Matching a target elastic constant C44 among crystals that contain gallium

Which of 12 crystals that contain gallium has an elastic constant C44 of 24 GPa, within 3 GPa? The elastic constant C44 is calculated with PET-MAD-S 1.6 in UPET, one candidate at a time. Earlier calculations already give the mean nearest-neighbour distance of each candidate:

| candidate | mean nearest-neighbour distance (Å) |
|---|---|
| Sc4AlGa3N8 (P-4) | 1.9821 |
| GaInBiP (P3m1) | 2.6012 |
| LuAl2GaS6 (R3) | 2.4083 |
| Y5GaN6 (P3m1) | 2.2465 |
| GaIn2As2N (I-4m2) | 2.3428 |
| GaNi (CsCl type) | 2.4929 |
| GaCuSe2 (I-42d) | 2.4171 |
| Al3GaIn4Sb4As4 (R3m) | 2.5542 |
| Ga2InP3 (I-4m2) | 2.4017 |
| Al2GaBiAs2 (I-4m2) | 2.5241 |
| Al2Ga3InN6 (P31m) | 1.9301 |
| GaP (Pa-3) | 2.3152 |

For crystals that contain gallium, earlier data suggest the mean nearest-neighbour distance and the elastic constant C44 mostly move in opposite directions: a larger mean nearest-neighbour distance usually means a lower elastic constant C44. This steers the search. The first candidate is Al2Ga3InN6, with an elastic constant C44 of 93 GPa. Too high, so the next pick has a larger mean nearest-neighbour distance. That is GaCuSe2, at 2.4171 Å, and it comes out at 38 GPa. Joining the last two results with a straight line suggests a mean nearest-neighbour distance near 2.5411 Å. Among those left, Al3GaIn4Sb4As4 is nearest with 2.5542 Å. It comes out at 22 GPa. This is the crystal we were looking for, found after three runs.